## Tuning the density of Na9Ga4 (Cmcm) by pressure

At which pressure does Na9Ga4 (Cmcm) have a density of 2.519 g/cm³, to within 0.020 g/cm³? We address this with r2SCAN calculations in the unnamed code. Only the settings 0, 1, 2 and 3 GPa were available for the runs.

At 3 GPa, the calculation yields 2.743 g/cm³.

The value obtained so far is too high. Since pressure raises the density, the search moves to 1 GPa. This run gives 2.532 g/cm³. The tolerance is met, and the search stops after two runs.